## Adjusting strain along [001] under uniaxial stress to reach a target mean nearest-neighbour distance in Cs3Rb2I3Br2 (I4/mmm)

This entry records a search for the strain along [001] under uniaxial stress at which Cs3Rb2I3Br2 (I4/mmm) has a mean nearest-neighbour distance of 3.6198 Å, to within 0.0020 Å. All runs use PET-OMAD-S in UPET. No settings other than 0, +0.8, +1.6 and +2.4 % could be computed in this series.

A first calculation was made at 0 %. It gave 3.5884 Å. Since the value so far is too low and stretching a crystal usually moves its atoms apart, the search continued with +1.6 %. This run gave 3.6192 Å. The result agrees with the target of 3.6198 Å within the tolerance, so no further runs are needed. The search took two runs.